Our question concerns Bi2Te2Se (single layer): which biaxial strain in its plane yields a film height of 7.19 Å within 0.01 Å? We proceed by running LDA calculations in VASP 6.6.1. Calculations are available only at -0.75, 0, +0.75 and +1.5 %, so the answer has to be one of these settings.

The search opens with a run at +0.75 %, which gives 7.11 Å.

Too low so far. Since one run alone does not show which way to go, a second one follows at 0 %, yielding 7.17 Å.

Moving in the same direction again, to −0.75 %, gives 7.23 Å.

Neither −0.75 % nor 0 % gives a result within the tolerance, although 7.19 Å lies between their results and the two are adjacent settings. The best we can report is 0 %, with 7.17 Å. A linear estimate places the target near −0.25 %.